Finding the biaxial strain in the (001) plane that gives IrW (Pmma) a chosen density

We want the density of IrW (Pmma) to come to 20.77 g/cm³, within 0.03 g/cm³, and ask which biaxial strain in the (001) plane achieves this. The answer comes from r2SCAN calculations in the unnamed plane-wave code. Only the settings -0.75, 0, +0.75 and +1.5 % are open to calculation, and no values in between can be tried.

The search opens with a run at 0 %, which gives 20.99 g/cm³.

So far the value is too high. Physics gives a clear hint here: stretching a crystal usually lowers its density. Following that hint, we move to +0.75 % and obtain 20.78 g/cm³.

This is within the tolerance, and the search ends here after two runs.